This work finds, by PBE calculations with VASP, the biaxial strain in the (001) plane for which the volume per atom of TiV4Si3 (I4/mcm) equals 13.862 Å³ to within 0.040 Å³. We considered exclusively the values -2.4, -1.2, 0, +1.2 and +2.4 %.

We start at 0 % and obtain 13.422 Å³. Physical reasoning sets the next step: stretching a crystal usually gives it more volume. As the value is too low, the search continues at +1.2 % and obtains 13.647 Å³.

From a straight line through the two latest results, the target lies near +2.3 %. We use +2.4 %, the closest setting, and obtain 13.884 Å³. This value is within the tolerance, and the search stops here after three runs.